From a set of 11 crystals that contain antimony, a crystal with a mean nearest-neighbour distance of 3.0181 Å, within 0.0300 Å, is to be found by successive PBEsol calculations with VASP. The following table gives the mean atomic mass of each candidate, which is known in advance.

| candidate | structure | mean atomic mass (u) |
|---|---|---|
| InSb | NiAs type | 118.3 |
| In5Sb2As3 | I-4m2 | 104.2 |
| Al6Sb3As2P | P3m1 | 59.0 |
| B4Sb2PN | R3m | 41.5 |
| LaSc2SbO6 | R32 | 44.7 |
| AlGa2Sb3 | Imm2 | 88.6 |
| AlGaBiSb | P3m1 | 106.9 |
| AlSbAsN | P3m1 | 59.4 |
| Ga2SbCl | R-3m | 74.2 |
| Co4SbAs3S4 | R3 | 59.2 |
| Al3Ag5Sb4 | Pmm2 | 92.3 |

For crystals that contain antimony, it is known from earlier results that the mean nearest-neighbour distance is mostly larger where the mean atomic mass is higher. This relation is applied when candidates are chosen.

The first candidate, In5Sb2As3, yields a mean nearest-neighbour distance of 2.7005 Å. The value falls short of the target, so a candidate with a higher mean atomic mass is chosen. For InSb (118.3 u), 3.0316 Å is obtained. This result is within the tolerance, so this crystal was identified as the one sought.